The task is to find, among 13 crystals of space group P-3m1 that contain oxygen, one with a volume per atom of 15.7 Å³, to within 0.2 Å³. Each candidate needs its own MACE-MPA-0 calculation in MACE. The table gives the mean atomic mass, already known, for every candidate.

```
candidate	mean atomic mass (u)
AlGaCu2O4	35.97
MoTe2O9	41.26
MgZnO2	30.42
ScAlCu2O4	32.88
Ba2SrTi3O9	43.32
Mg2CdO3	34.84
Gd2SeO2	85.09
ReW2O9	58.16
LaLuAl2O6	46.38
Ba2SrV3O9	43.94
KAuO2	67.02
Li2InRhO4	36.95
MgHfIn2O6	52.84
```

For crystals of space group P-3m1 that contain oxygen, previous calculations show that mean atomic mass and volume per atom mostly rise together. A higher mean atomic mass thus points to a larger volume per atom, and we choose accordingly.

For Mg2CdO3, the first candidate, you obtain 10.9 Å³. To raise the value, you take KAuO2, with a higher mean atomic mass (67.02 u), and obtain 15.7 Å³. The value is close enough to 15.7 Å³, so this crystal is the answer.